# Matching a target longitudinal speed of sound within crystals that contain oxygen

One candidate at a time, MACE-MPA-0 runs in MACE 0.3.16 look for a crystal among 13 crystals that contain oxygen with a longitudinal speed of sound of 5.94 km/s, within 0.10 km/s.

The table gives the known mean atomic mass for every candidate.

\begin{tabular}{lrr}
\hline
candidate & structure & mean atomic mass (u) \\
\hline
HfCdO3 & R32 & 67.78 \\
ZrHfSiGeO8 & I-4 & 41.54 \\
TaVO4 & Cmmm & 49.31 \\
Ta3NbN4O4 & Cm & 62.98 \\
ZrHfO4 & I-4m2 & 55.62 \\
BaTaPO2 & P4/mmm & 76.25 \\
Y2TaBiO7 & Imma & 61.79 \\
LuScIn2O6 & P-3m1 & 54.56 \\
KYTi2O6 & P4/mmm & 31.97 \\
SrSn2PbO6 & Pmm2 & 62.82 \\
CaHfO3 & cubic perovskite & 53.31 \\
Eu3CoO4 & Pm-3m & 72.35 \\
Zn4SiGeO8 & I-4 & 35.02 \\
\hline
\end{tabular}

Among crystals that contain oxygen, those whose mean atomic mass is higher have mostly shown a lower longitudinal speed of sound in earlier results. The search uses this as a guide. First candidate: SrSn2PbO6, with a longitudinal speed of sound of 5.39 km/s. To go up, the next choice is ZrHfO4, whose mean atomic mass of 55.62 u is lower. It gives 5.77 km/s. The linear estimate from the last two results is a mean atomic mass of about 52.40 u. The closest remaining candidate is CaHfO3, at 53.31 u: 6.70 km/s. This is too high. The next candidate should have a higher mean atomic mass. LuScIn2O6, at 54.56 u, gives 5.87 km/s. This is the crystal that was wanted, and the search ends.